# Screening crystals of the Cu3Au type for their shear modulus

This section describes a search among 11 crystals of the Cu3Au type for a shear modulus of 130 GPa, allowing 3 GPa. Candidates are calculated one at a time with PBE in SIESTA 5.4.2. For each candidate, the mean nearest-neighbour distance is already known from earlier calculations, and we list it below.

```
candidate  mean nearest-neighbour distance (Å)
Pt3Sn                                   2.8813
InPt3                                   2.8680
La3In                                   3.6088
Mg3Hg                                   3.0942
Cd3Ni                                   2.9198
SrCa3                                   3.9340
MgAu3                                   2.9395
VZn3                                    2.6961
AlPt3                                   2.7738
GaPt3                                   2.7925
NbRu3                                   2.7567
```

To guide the choice, we rely on earlier results for crystals of the Cu3Au type: in these, a larger mean nearest-neighbour distance is mostly found together with a lower shear modulus. We begin with Mg3Hg, whose shear modulus comes out at 23 GPa. To raise the value, the next candidate is NbRu3, with a smaller mean nearest-neighbour distance, namely 2.7567 Å. Its result is 131 GPa. With this value inside the tolerance, the search is complete after two runs, and this crystal is the one sought.